## Search over pressure for a target minimum direct gap of TiPbSO2 (Amm2)

This section determines the pressure for which TiPbSO2 (Amm2) has a minimum direct gap of 1.29 eV, with a tolerance of 0.04 eV. The calculations were done with Quantum ESPRESSO at the PBE level. Settings other than 0, 4, 8 and 12 GPa cannot be run.

Run 1 at 0 GPa gives 1.54 eV.

Starting from an end setting gave a result that is too high. The search therefore proceeds in the one direction left open, to 4 GPa, where the result is 1.27 eV.

This meets the target of 1.29 eV within the tolerance, and the search stops here.

Interpolated between the calculated settings, the point at which the value equals 1.29 eV lies at about 3.70 GPa.